Selecting a crystal with a target ionisation energy from films with (010) faces

From 14 films with (010) faces, a crystal with an ionisation energy of 6.058 eV, within 0.090 eV, was sought. Each candidate was calculated individually with r2SCAN in VASP. Structural relaxation had been carried out beforehand with PBEsol, and those structures were used without change. For each candidate, the band gap was already available from earlier calculations and is listed here.

| candidate | crystal structure | film | band gap (eV) |
|---|---|---|---|
| Al2GaInSb4(010) | Cm | 8.8 Å | 0.9 |
| Al2SiGeO7(010) | Cm | 7.8 Å | 3.6 |
| MgSiP2(010) | Pna2_1 | 12.1 Å | 1.9 |
| Si2GeSnC2(010) | Cm | 3.4 Å | 1.6 |
| ZrS2(010) | P2_1/c | 12.7 Å | 1.0 |
| LiC(010) | Immm | 9.6 Å | 3.3 |
| K3Se2Cl3O7(010) | – | 8 Å, Se at the surface | 2.7 |
| NaLiS2(010) | C2/m | 11.4 Å | 1.4 |
| AlAgSeS(010) | Cc | 4.1 Å | 2.9 |
| Al2AsP(010) | Pmc2_1 | 13.6 Å | 1.7 |
| Sc2GaN3(010) | Immm | 4.5 Å | 1.8 |
| ZnGeN2(010) | P2_1/c | 12.7 Å | 1.8 |
| YScIn2N4(010) | Cm | 6.6 Å | 0.5 |
| AlGaInSb3(010) | Cm | 6.6 Å | 0.2 |

The choice was guided by earlier results for films with (010) faces, in which a larger band gap mostly went with a higher ionisation energy.

A first calculation for Al2AsP(010) yielded an ionisation energy of 5.610 eV.

Since the value fell short of the target, the next candidate had a larger band gap. This was MgSiP2(010) (1.9 eV), which gave 5.863 eV.

The next candidate, K3Se2Cl3O7(010), was chosen for its larger band gap of 2.7 eV, because the previous value was too low. It gave 6.029 eV.

This crystal was therefore the one sought, and the search ended.